Using PBEsol in SIESTA 5.4.2, we determine at which pressure the minimum direct gap of LiLaTi2O6 (I-42m) comes to 2.09 eV, within 0.01 eV. The crystal structures were relaxed beforehand with r2SCAN, a different method from the one used for the values here. Keep in mind that runs exist only for 0, 3, 6 and 9 GPa, so the answer must be one of these settings.

We begin at 0 GPa, where the calculation gives 2.05 eV.

Run one used an extreme setting and fell short of the target. With only one direction left to try, 3 GPa came next and gave 2.09 eV. This meets the target within the tolerance, and the search stops after two runs.